Which of 13 crystals that contain aluminium has a band gap of 1.123 eV, within 0.070 eV? To answer this, the band gap is calculated for one candidate at a time with SCAN in VASP 6.6.1. Each structure had first been relaxed with PBE. The table below gives the known mean atomic mass of each candidate.

| candidate | mean atomic mass (u) |
|---|---|
| Al2In4Sb3N3 (Cm) | 76.7 |
| Sc3AlN4 (Pm) | 27.2 |
| Al4As3P (Pmm2) | 45.5 |
| YSc2AlGa2N6 (Pmm2) | 35.8 |
| Al4Ni3Pt (P4/mmm) | 59.9 |
| Mn6AlSn (P-6m2) | 59.4 |
| Al5AsP4 (Imm2) | 33.4 |
| AlIn3N4 (R3m) | 53.4 |
| AlInBiAs (P3m1) | 106.4 |
| Al2GaIn3N6 (Cm) | 46.0 |
| AlGaIn2S6 (R3) | 51.9 |
| Al2InAs3 (Imm2) | 65.6 |
| Hf5Al2C3 (R-3m) | 98.2 |

Earlier results for crystals that contain aluminium show that those with a higher mean atomic mass mostly have a smaller band gap. This trend, which holds for crystals that contain aluminium, guides the choice of candidates. The first candidate is AlIn3N4, with a band gap of 0.289 eV. The value is too low. A crystal with a lower mean atomic mass is taken next, Sc3AlN4 (27.2 u), and gives 1.423 eV. The last two results, taken on a straight line, point to a mean atomic mass of about 34.1 u. Of those still untried, Al5AsP4 (33.4 u) lies closest, and it gives 1.768 eV. The result for Al5AsP4 moved away from the target, against the rule of thumb, so mean atomic mass is not all that counts. The search continues. Since the result exceeds the target, AlGaIn2S6 is chosen next for its higher mean atomic mass of 51.9 u. Its value is 1.156 eV. This crystal matches the target within the tolerance and is the one sought.